**Looking for a crystal with a chosen mean nearest-neighbour distance among crystals of space group P3m1**

I tried to identify which of 11 crystals of space group P3m1 has a mean nearest-neighbour distance matching 1.589 Å within 0.030 Å. For this I ran PET-MAD-S 1.6 calculations in UPET 0.3.1, one candidate at a time.

I started from the known mean atomic mass of the candidates, listed below.

```json
[
  {"candidate": "TaW3CN3", "mean atomic mass (u)": 98.31},
  {"candidate": "InAuSe2", "mean atomic mass (u)": 117.43},
  {"candidate": "AlGa3As2P2", "mean atomic mass (u)": 55.99},
  {"candidate": "Mg6TeSe2S3", "mean atomic mass (u)": 43.96},
  {"candidate": "AlBSbN", "mean atomic mass (u)": 43.39},
  {"candidate": "SiC7", "mean atomic mass (u)": 14.02},
  {"candidate": "HfMoSi", "mean atomic mass (u)": 100.84},
  {"candidate": "SiGe2", "mean atomic mass (u)": 57.78},
  {"candidate": "Ga2InBi3", "mean atomic mass (u)": 146.87},
  {"candidate": "Nb2MoCN2", "mean atomic mass (u)": 53.63},
  {"candidate": "Mg2Hg4Te3S3", "mean atomic mass (u)": 110.83}
]
```

For crystals of space group P3m1, earlier results suggest that the mean nearest-neighbour distance is mostly larger when the mean atomic mass is higher. I used this rule to pick candidates. The search started with Mg6TeSe2S3, whose mean nearest-neighbour distance turned out to be 2.509 Å. To bring the result down, I went to SiC7, which has a lower mean atomic mass (14.02 u). Its result was 1.571 Å. This crystal matches the target of 1.589 Å within the tolerance, which ended my search.